Target: a strain normal to the plane of 0.84 % for YSc4N5 (I4/m), within 0.09 %. Setting: biaxial strain in the (110) plane. Method: PET-MAD-S 1.6 in UPET. Calculations are available only at -2, -1, +1 and +2 %.

The search begins at +1 %, with a result of −0.43 %. So far the value is too low. The next setting is −1 %, chosen because a crystal that is stretched in a plane usually gets thinner across it. It gives 0.42 %.

A straight line through the last two runs reaches the target at about −2.0 %. The nearest available setting is −2 %. It gives 0.89 %. The target is reached within the tolerance. In total, three runs were made.

The following table gives every run in sequence.

\begin{tabular}{lr}
\hline
strain (\%) & normal strain (\%) \\
\hline
1 & -0.43 \\
-1 & 0.42 \\
-2 & 0.89 \\
\hline
\end{tabular}